At which thickness of a film with (001) faces does BaSe (rock salt) attain a minimum direct gap of 1.75 eV within 0.01 eV? I address this question with PBEsol in VASP. Calculations were feasible at 6.6, 9.9, 13.1 and 16.4 Å and at no other setting.

My first run, at 6.6 Å, gives 1.97 eV.

My first result, obtained at one limit of the settings, exceeded the target. With only one direction left to explore, I ran 13.1 Å next and obtained 1.75 eV. The result agrees with 1.75 eV within the tolerance, which concluded the search. In total I made two runs.